The question here is which pressure brings the density of Mo (bcc) to 10.45 g/cm³ within 0.04 g/cm³. It is answered with PBE calculations in Quantum ESPRESSO. The choice is limited to 0, 5, 10 and 20 GPa, because runs were possible only at these settings.

Starting at 0 GPa gives a value of 10.10 g/cm³. Up to this point the value was too low. It is known that pressure raises the density, so the search moved to 10 GPa and obtained 10.47 g/cm³. This meets the target within the tolerance, which ended the search. If the runs are interpolated, the setting for exactly 10.45 g/cm³ is about 9.46 GPa.